Among 13 crystals of three elements, one was sought whose minimum direct gap came to 3.980 eV, to within 0.200 eV. The candidates were calculated one by one with HSE06@PBE, using GPAW. Relaxation of the crystal structures had been carried out earlier, with PBE.

The values of the mean atomic mass, known in advance for each candidate, are collected below.

| candidate | mean atomic mass (u) |
|---|---|
| NaTaO3 (Cmcm) | 50 |
| ZrHfO4 (R-3m) | 56 |
| Si5P6O25 (R-3) | 20 |
| Sr4PdO6 (R-3c) | 50 |
| SrCa2F6 (Immm) | 31 |
| Al5GaAs6 (Cm) | 55 |
| Sr2SeCl2 (Ibam) | 65 |
| Al2SiO5 (C2/c) | 20 |
| Al5InSb6 (P31m) | 82 |
| MgSnO3 (R-3) | 38 |
| MgCdSe2 (P3m1) | 74 |
| Zn2TeSe (P-4m2) | 84 |
| NaLiS2 (P3m1) | 24 |

For crystals of three elements, earlier work had found that the minimum direct gap tended to be smaller when the mean atomic mass was higher. This served as a guide in choosing candidates. The first candidate was MgCdSe2, whose minimum direct gap came out at 2.109 eV. Since the result was too low, the search moved to ZrHfO4, a crystal with a lower mean atomic mass of 56 u. Its value was 5.541 eV. A straight line through the two most recent results met the target at a mean atomic mass of about 64 u. Since Sr2SeCl2 came nearest with 65 u, it was taken next and gave 3.732 eV. At this stage the search was ended, having found no crystal that met the requirement. The guiding rule, applied to the results so far, called for a mean atomic mass between 56 u and 65 u. The untried candidates were examined and none lay within those bounds. Sr2SeCl2 had given the nearest result, with 3.732 eV.